Among 11 crystals that contain cadmium, the aim is to find one with a band gap of 1.31 eV, within 0.08 eV, by calculating the band gap with r2SCAN in VASP 6.6.1 for one candidate after another.

Earlier calculations provide the formation energy for every candidate, as collected in the following table.

| candidate | structure | formation energy (eV/atom) |
|---|---|---|
| Cd4Sb6ICl | C2 | -0.328 |
| BeCd3SeS3 | R3m | -0.826 |
| MgZn2CdO4 | C2 | -1.817 |
| Cd3TeSeS | Imm2 | -0.680 |
| Cd4CI4 | I4/mmm | 0.072 |
| Cd3TeSeS | Cm | -0.683 |
| ZnCdSi2Bi4 | I-4 | 0.206 |
| K3MgCd2F9 | P-3m1 | -2.991 |
| Cd5HgS6 | Cm | -0.694 |
| HfCdN2 | I4_1/amd | -0.971 |
| CdCu2SnSe4 | Aem2 | -0.384 |

Among crystals that contain cadmium, a higher formation energy has mostly gone with a smaller band gap in earlier results, and this guides the search.

The first candidate is HfCdN2, and its band gap comes out as 1.02 eV.

With the result below the target, MgZn2CdO4 is chosen for its lower formation energy of -1.817 eV/atom. It gives 1.36 eV.

The crystal thus meets the target within the tolerance, and the search ended.